# Search among crystals of space group P4/mmm that contain oxygen for a target shear modulus

To identify a crystal with a shear modulus of 64 GPa (tolerance 2 GPa) among 9 crystals of space group P4/mmm that contain oxygen, candidates were calculated sequentially with PBE in VASP 6.6.1.

Values of formation energy for each candidate, from earlier calculations, are listed below.

```
candidate   formation energy (eV/atom)
Mg2ZrTiO6                       −2.496
KNaTa2O6                        −2.663
TiPbTeO2                        −1.276
Ba2ZnHgO4                       −1.774
Sr2ZrTiO6                       −3.203
NaLaZr2O6                       −3.173
Ca2NbAlO6                       −2.944
Ba2SrHf3O9                      −3.379
CaTiSeO2                        −2.309
```

In earlier results for crystals of space group P4/mmm that contain oxygen, formation energy and shear modulus mostly change in opposite directions. Candidates are chosen accordingly.

The first candidate is Ba2ZnHgO4. Its shear modulus comes out as 22 GPa. Too low. Moving to a lower formation energy, the next run is KNaTa2O6 (formation energy −2.663 eV/atom), with a result of 114 GPa. A linear estimate from the last two results gives a formation energy of roughly −2.180 eV/atom. The closest remaining candidate is CaTiSeO2 (−2.309 eV/atom), with a result of 63 GPa. This is the required crystal. The search is complete after three runs.